**Screening films that contain aluminium for a target electron affinity**

The search covers 10 films that contain aluminium, with a target electron affinity of 3.38 eV and a tolerance of 0.03 eV. The electron affinity of one candidate at a time is calculated with HSE06@PBE in GPAW. All structures were relaxed with PBEsol before these calculations. The band gap of each candidate is known from earlier calculations and is listed below.

```json
[
  {"candidate": "Al3InN4(11-20)", "crystal structure": "P3m1", "film": "8.0 Å", "band gap (eV)": 2.523},
  {"candidate": "AlIn3P4(11-20)", "crystal structure": "P3m1", "film": "4.1 Å", "band gap (eV)": 2.753},
  {"candidate": "AlGa4As5(100)", "crystal structure": "Imm2", "film": "8.1 Å", "band gap (eV)": 1.636},
  {"candidate": "Al3In3SbAs3P2(10-10)", "crystal structure": "P31m", "film": "6.2 Å", "band gap (eV)": 1.466},
  {"candidate": "Al3In2AsP4(100)", "crystal structure": "Imm2", "film": "4.0 Å", "band gap (eV)": 2.745},
  {"candidate": "AlBN2(010)", "crystal structure": "Cm", "film": "6.8 Å", "band gap (eV)": 3.077},
  {"candidate": "Al2GaInP4(11-20)", "crystal structure": "P3m1", "film": "3.9 Å", "band gap (eV)": 2.812},
  {"candidate": "AlGa2InS6(010)", "crystal structure": "Cm", "film": "3.7 Å", "band gap (eV)": 2.465},
  {"candidate": "Al5As4P(100)", "crystal structure": "I-4", "film": "4.5 Å", "band gap (eV)": 1.275},
  {"candidate": "Al2InAsP2(100)", "crystal structure": "Imm2", "film": "8.0 Å", "band gap (eV)": 2.031}
]
```

In earlier results for films that contain aluminium, the electron affinity is mostly smaller when the band gap is larger. This relation is used to select the next candidate. Candidate 1 is Al2InAsP2(100), and the result is 3.83 eV. This is above the target, so the next candidate has a larger band gap: AlGa2InS6(010), with a band gap of 2.465 eV. It gives 3.92 eV. With AlGa2InS6(010), the result moved away from the target instead of toward it. The band gap evidently does not account for everything, and the search continues. Since the value exceeds the target, a crystal with a larger band gap is chosen next. This is AlBN2(010), at 3.077 eV, which gives 2.37 eV. A straight line through the last two results puts the target at a band gap of about 2.678 eV. Of the remaining candidates, Al3In2AsP4(100) comes nearest (2.745 eV) and gives 3.44 eV. Linear estimation from the last two results places the target near a band gap of 2.764 eV. The closest remaining candidate is AlIn3P4(11-20), at 2.753 eV, which gives 3.39 eV. This matches the target within the tolerance, so this crystal is the one sought.